### Finding the right strain along [0001] under uniaxial stress for the mean nearest-neighbour distance of ZrTaC2 (R-3m)

At what strain along [0001] under uniaxial stress does the mean nearest-neighbour distance of ZrTaC2 (R-3m) reach 2.257 Å, within 0.001 Å? Calculations with PBEsol in Quantum ESPRESSO 7.5 answer the question. The calculations could be run only at -1.2, 0, +1.2 and +2.4 %.

The first run, at 0 %, gives 2.252 Å. A known effect guides the next step: stretching a crystal usually moves its atoms apart. The value so far is too low. So the search moves to +1.2 %. That run gives 2.257 Å. It lies within the tolerance of the target. No further run is needed.